Which of these 14 crystals that contain phosphorus has a minimum direct gap of 2.615 eV, within 0.070 eV? I calculated the minimum direct gap with r2SCANh in VASP, one candidate at a time. Structure relaxation was done earlier with r2SCAN, and I kept those structures here.

For each candidate the mean atomic mass is already known and given here.

| candidate | mean atomic mass (u) |
|---|---|
| Al4PN3 (Pm) | 22.62 |
| In4BiP3 (P-43m) | 95.15 |
| CsCdP (P4/nmm) | 92.10 |
| B4PN3 (Pm) | 14.53 |
| Ga3In2As4P (R3m) | 76.95 |
| NaZnP (P4/nmm) | 39.78 |
| Na2ScPCO7 (P2_1/m) | 20.49 |
| RbCdP (P4/nmm) | 76.28 |
| In4AsP3 (P-43m) | 78.39 |
| KCdP (P4/nmm) | 60.83 |
| ScPdP (half-Heusler) | 60.78 |
| NaSrP (half-Heusler) | 47.19 |
| MgSiAsP (I2_12_12_1) | 39.57 |
| GaAlP2 (I-42d) | 39.66 |

Earlier results for crystals that contain phosphorus show that those with a higher mean atomic mass mostly have a smaller minimum direct gap. I used this to guide the choice. For KCdP, the first one I calculated, the minimum direct gap is 1.505 eV. To bring the value up I chose MgSiAsP, with a lower mean atomic mass (39.57 u). It gives 2.015 eV. The linear estimate from the last two points gives a mean atomic mass of about 14.56 u. Of the remaining crystals, B4PN3 comes closest at 14.53 u, with 2.561 eV. This crystal fits the target within the tolerance, and I stopped the search after three runs.